The strain normal to the plane of InSb (wurtzite) should come to 0.59 %, within 0.10 %. Runs with LDA in VASP search for the biaxial strain in the (0001) plane that gives it. Runs are possible only at -2, -1, +1 and +2 %.

First run at -2 %: 1.14 %. The current result is too high. This points to -1 %, because a crystal that is stretched in a plane usually gets thinner across it, and the run at -1 % gives 0.55 %. With this result inside the tolerance, the search is complete.